## Screening of crystals of space group C2 for minimum direct gap

The aim is to find, among 15 crystals of space group C2, one with a minimum direct gap of 3.63 eV to within 0.10 eV. Candidates are calculated one after another using PBEsol in the unnamed code. Earlier calculations give the formation energy of each candidate, as listed below.

| candidate | formation energy (eV/atom) |
|---|---|
| Mg3Si2GeP6 | -0.2960 |
| Zr2SnO6 | -2.5383 |
| Mg2Ge2Sb3P | -0.0893 |
| ScPSe2S2 | -0.7698 |
| InPSe2S2 | -0.3144 |
| Ti3GeO8 | -2.6741 |
| Ti2SnO6 | -2.4463 |
| Na2Al2SeS3 | -1.1671 |
| Si2GeSnO8 | -2.1600 |
| Si4Ge | 0.0058 |
| ZrSi5Ge6 | 0.1724 |
| Si3GeO8 | -2.5461 |
| Cd2Si2AsP3 | -0.1813 |
| Al3InAs2N2 | -0.5718 |
| Si4Sn | 0.0711 |

Previous results show a trend within crystals of space group C2: a higher formation energy mostly goes with a smaller minimum direct gap. The search uses this to choose. The search starts with ScPSe2S2, whose minimum direct gap is found to be 0.84 eV. Because the last result is too low, Ti3GeO8 is chosen next for its lower formation energy, -2.6741 eV/atom. It yields 3.60 eV. Since its value falls within the tolerance, this crystal is the one sought.